At which volume per atom does the pressure of Pb (bcc) come to -2.2 GPa, within 0.4 GPa? I answered this with revPBE calculations in VASP. The available settings are 28.895, 30.21, 31.034, 31.524, 32.837, 34.151 and 35.464 Å³. No runs are possible between or beyond these values.

I began with a run at 34.151 Å³ and got -1.1 GPa.

The current value is too high. A smaller volume means a higher pressure, so I chose 35.464 Å³ as the next setting. It gave -2.2 GPa.

Since this lies within the tolerance, no further runs were needed. The search took two runs in total.